Using GPAW with PBEsol, candidates among 9 crystals that contain aluminium are calculated one by one until one has a Young's modulus of 82.6 GPa, within 4.0 GPa. Known formation energy values for the candidates, from earlier calculations:

| candidate | structure | formation energy (eV/atom) |
|---|---|---|
| Al3SbAsP | P3m1 | -0.32 |
| Al2InAs2N | I-4m2 | -0.34 |
| Al2GaF9 | P4/mmm | -3.18 |
| TiAl3 | Cu3Au type | -0.38 |
| Al2TeC | R3m | 0.08 |
| Al3SbAs2 | P3m1 | -0.30 |
| Al3SbP2 | P3m1 | -0.36 |
| YAlAs2 | P4/mmm | -0.74 |
| AlNi | CsCl type | -0.67 |

Choice of candidate uses a trend from earlier results: among crystals that contain aluminium, those with a higher formation energy mostly have a lower Young's modulus.

First candidate: AlNi, with a Young's modulus of 204.1 GPa. The result is above target. Next comes Al2TeC, whose formation energy is higher at 0.08 eV/atom, and it gives 83.2 GPa. Close enough to 82.6 GPa, so this crystal is the answer. Stopped after two runs.